Screening crystals of space group P-6m2 for a target elastic constant C33

Which of 12 crystals of space group P-6m2 has an elastic constant C33 of 307 GPa, within 20 GPa? The elastic constant C33 is calculated with SevenNet-0 in SevenNet, one candidate at a time. Each candidate's volume per atom, known from earlier calculations, is shown in the table.

| candidate | volume per atom (Å³) |
|---|---|
| YFePt4 | 17.8 |
| TaNb5N6 | 10.9 |
| Ni2BiSb | 18.6 |
| Rh6GePb | 15.4 |
| TiTaCN | 10.8 |
| W2MoC3 | 10.5 |
| Ca2ZnO3 | 15.1 |
| Co4SnP | 12.2 |
| LuSc2AlO6 | 12.1 |
| HfVN2 | 10.2 |
| LaGaHg | 25.6 |
| RbHgCO3F | 15.9 |

Guiding the choice is a trend from earlier results for crystals of space group P-6m2: those with a larger volume per atom mostly have a lower elastic constant C33.

Starting with TaNb5N6 gives 477 GPa.

Too high. Turning to a larger volume per atom, the next candidate is Ca2ZnO3 (15.1 Å³), which gives 176 GPa.

Linear estimate: a volume per atom near 13.3 Å³. The closest remaining candidate is Co4SnP at 12.2 Å³, which yields 320 GPa.

That matches the target of 307 GPa, so this is the crystal the search was looking for. Total: three runs.